## The formation energy of crystals of space group P4/n that contain oxygen: selecting a candidate with a desired value

The aim here is to identify, among 10 crystals of space group P4/n that contain oxygen, a crystal whose formation energy equals −2.099 eV/atom within 0.050 eV/atom. Candidates are calculated one after another with PBEsol in VASP.

The table below gives the mean atomic mass of every candidate, which is known in advance.

| candidate | mean atomic mass (u) |
|---|---|
| Sc2ReO5 | 44.5 |
| MoPO5 | 29.6 |
| VPO5 | 23.1 |
| La2ReO5 | 68.0 |
| Y2ReO5 | 55.5 |
| CrPO5 | 23.3 |
| CrMoO6 | 30.5 |
| MoSO6 | 28.0 |
| WMoO6 | 47.0 |
| LaScAlBiO6 | 51.6 |

The choice is guided by a trend in earlier results for crystals of space group P4/n that contain oxygen: those with a higher mean atomic mass mostly show a lower formation energy.

The search begins with CrPO5, whose formation energy is calculated to be −2.016 eV/atom. This result is too high, so a crystal with a higher mean atomic mass is taken next: MoSO6, with a mean atomic mass of 28.0 u. It gives −1.358 eV/atom. The outcome for MoSO6 runs against the guiding tendency and takes the value further from the target. The mean atomic mass is therefore an imperfect guide, and the search goes on. Since the value exceeds the target, the next candidate should have a higher mean atomic mass. The choice falls on WMoO6 (47.0 u), which gives −2.103 eV/atom. This identifies the crystal sought, and the search concludes after three runs.